Tuning the density of Zr3Ge3N8 (R3) through the biaxial strain in the (0001) plane

The density of Zr3Ge3N8 (R3) should come to 5.60 g/cm³, within 0.02 g/cm³. Runs with PET-MAD-S 1.6 in UPET search for the biaxial strain in the (0001) plane that gives it. We can run at -2, -1, 0, +1 and +2 % only.

First run at -1 %: 5.78 g/cm³. Stretching a crystal usually lowers its density. With the current value too high, the next setting is +1 %, which yields 5.60 g/cm³. That is close enough to the target of 5.60 g/cm³, and the search stops after two runs.